We have 15 crystals that contain vanadium and want one with a density of states near the Fermi level of 0.716 states/eV per atom, give or take 0.030 states/eV per atom. The density of states near the Fermi level is obtained from PBEsol calculations in the unnamed plane-wave code, for one candidate after another.

From earlier calculations, the candidates have these values of mean nearest-neighbour distance:

```
candidate     structure  mean nearest-neighbour distance (Å)
NbVMo2            F-43m                                2.703
V3Pd              Pm-3n                                2.445
VPtSi      half-Heusler                                2.460
Zr2V2SiGe          P4mm                                2.603
TaNbV2C4         P4/mmm                                2.142
VPb2O4           I4/mmm                                2.109
Ti2VCN2          I4/mmm                                2.069
VMo3N4            P-6m2                                2.121
TaVSi              P3m1                                2.501
Ba2VInO6         P4/mmm                                2.124
Ta4VC5             R-3m                                2.181
VFeGe             P-62m                                2.399
NbVBC               R3m                                2.141
TiV2C              Cmcm                                2.202
V3WSi2             Fmm2                                2.454
```

For crystals that contain vanadium, previous results suggest that the density of states near the Fermi level is mostly higher where the mean nearest-neighbour distance is larger. The choice is guided by this.

For the first candidate, V3Pd, the calculation gives 1.609 states/eV per atom.

That is too high, so next we take a crystal with a smaller mean nearest-neighbour distance: VPb2O4, whose mean nearest-neighbour distance is 2.109 Å. It gives 0.323 states/eV per atom.

Fitting a straight line to the last two results gives a mean nearest-neighbour distance of about 2.212 Å for the target. The best match left is TiV2C, with 2.202 Å, and it gives 0.731 states/eV per atom.

This result is within the tolerance of the target value, so the search stops, having needed three runs.